At what biaxial strain in the (0001) plane would the density of Mg2HfGeO6 (R3) reach 5.90 g/cm³, within 0.01 g/cm³? Calculations with PBE in GPAW were used to find out. Only a fixed set of settings was available for the simulations: 0, +0.75, +1.5 and +2.25 %.

The search began at 0 %, which gave 6.02 g/cm³. With the current value too high, the search drew on a basic fact: stretching a crystal usually lowers its density. Following it, the next run was made at +0.75 % and gave 5.96 g/cm³. A linear estimate from the last two runs put the target near +1.50 %, so the run was made at +1.5 %, the closest setting available. It gave 5.90 g/cm³. That settled it. The result lay within the tolerance, and three runs had been enough.